For 11 crystals of three elements, the task is to find one whose density equals 4.913 g/cm³ within 0.300 g/cm³, by calculating the density of single candidates in VASP with PBE.

The mean atomic mass is known for all candidates, as shown in the table.

```
candidate         mean atomic mass (u)
AuRuCl4 (P-43m)                   73.3
PdSn2S4 (I4/mmm)                  67.4
Li2GeN (I4/mmm)                   25.1
Mg3PN (Pm-3m)                     23.6
TaWSi4 (F-43m)                    79.5
Tb4WO (P4mm)                     139.3
Zn2GeN3 (P6/mmm)                  40.9
Ti3SbP (Pm-3m)                    59.3
Al3Ga2As5 (P1)                    59.5
WSi2C3 (P-6m2)                    46.0
TaAl5N6 (P4/mmm)                  33.3
```

Among crystals of three elements, a higher mean atomic mass has mostly been found together with a higher density in earlier results, and the search is guided accordingly. The search begins with Al3Ga2As5, giving 4.178 g/cm³. To bring the value up, the next pick had a higher mean atomic mass. It was PdSn2S4, whose mean atomic mass was 67.4 u, and the result was 5.077 g/cm³. The value falls within the tolerance, so the search was stopped at this crystal.